The target is a volume per atom of 23.337 Å³ for Ge (diamond), with a tolerance of 0.200 Å³. The setting to be varied is the share of Ge replaced by Si. All runs use PET-OMat-S in UPET. Runs are possible at 0, 12.5, 50, 75 and 100 %, and at no other setting.

The first setting is 75 %. It gives 21.125 Å³. The value is too low, but one run gives no direction. A further run at 12.5 % is needed. It yields 23.418 Å³. This lies within the tolerance of the target, so the search ends. By interpolation, the setting for exactly 23.337 Å³ is about 14.7 %.